PbTiO3 (P4mm): setting the lattice parameter c by changing the share of O replaced by H

This search looks for the share of O replaced by H at which the lattice parameter c of PbTiO3 (P4mm) comes to 3.9593 Å, within 0.0050 Å. Each run uses PBEsol in VASP. Only the values 0, 5.56, 8.33 and 16.67 % can be sampled in the calculations.

At 8.33 %, the first run gives 3.9722 Å. The value is too high. A second run, at 16.67 %, is needed to see which way to go. It gives 3.9609 Å. This value is close enough to the target. The search is complete after two runs.